Which of the 13 films that contain oxygen reaches an electron affinity of 4.53 eV, within 0.10 eV, follows from calculations with PBE in CP2K 2026.2, run for one candidate at a time. The calculations use crystal structures relaxed beforehand with another method, PBEsol. The table below lists the band gap for each candidate, taken from earlier calculations.

| candidate | crystal structure | film | band gap (eV) |
|---|---|---|---|
| LiAlO2(11-20) | R-3m | 4.2 Å | 2.50 |
| Si2As2O(010) | Cmc2_1 | 12.6 Å | 0.54 |
| Mg4ZnO5(110) | C2/m | 5.6 Å | 1.30 |
| ZrTiO4(100) | I-4m2 | 7.8 Å | 2.98 |
| CaV2O6(110) | C2/m | 3.4 Å | 2.66 |
| HfO2(001) | rutile | 8.0 Å | 3.32 |
| MgScGaO4(11-20) | R3m | 4.9 Å | 3.07 |
| Ge2N2O(010) | Cc | 8.1 Å | 1.76 |
| SnO2(0001) | P3_221 | 6.3 Å | 1.55 |
| Sc2TiSiO7(010) | Cm | 4.3 Å | 3.19 |
| La2O3(11-20) | P-3m1 | 9.8 Å | 2.69 |
| Na3VO4(100) | I-42m | 12.5 Å | 2.32 |
| Mg3Zn2O5(100) | C2/m | 4.3 Å | 0.00 |

For films that contain oxygen, earlier results link a larger band gap to a smaller electron affinity in most cases. The choice of the next candidate follows this trend.

The first candidate is Mg4ZnO5(110). Its electron affinity is 3.38 eV.

Since the value lies below the target, the search picks Si2As2O(010), whose band gap of 0.54 eV is smaller. It gives 4.57 eV.

With this match, the search concludes after two runs.